This report covers a search for the pressure that gives SiHCl2 (P2_1/c) a refractive index at 589 nm with excitons of 1.94 within 0.01, based on HSE06+BSE calculations in VASP. All structures were first relaxed with r2SCAN+rVV10 and then used as input. The available settings are limited to 0, 2, 4 and 6 GPa, and no runs are possible in between.

The first run, at 0 GPa, gives 1.83. Setting 4 GPa was chosen next. The first run, at the end of the available range, had given a value below the target, which leaves only settings on one side. The run with 4 GPa gives 2.00. By a linear estimate the target lies at about 2.6 GPa. The nearest setting, 2 GPa, is run next and gives 1.94. The search ends here, since the result is close enough to the target. Total: three runs.